To determine at which isotropic strain the width of the top valence band of Al2O3 (corundum) comes to 0.65 eV (within 0.01 eV), we performed a series of PBEsol calculations with the unnamed plane-wave code. Runs can be carried out only at -3, -2.25, -1.5, -0.75 and 0 %, with no intermediate settings.

The search starts at 0 % with a result of 0.63 eV.

With the first run placed at one end of the range of settings and its result too low, all remaining candidates lie on a single side. Among them, -0.75 % comes next, and it gives 0.66 eV.

The result lies close enough to 0.65 eV to fall within the tolerance, and no further runs are needed.

Interpolated between the runs, the setting giving precisely 0.65 eV lies at about -0.500 %.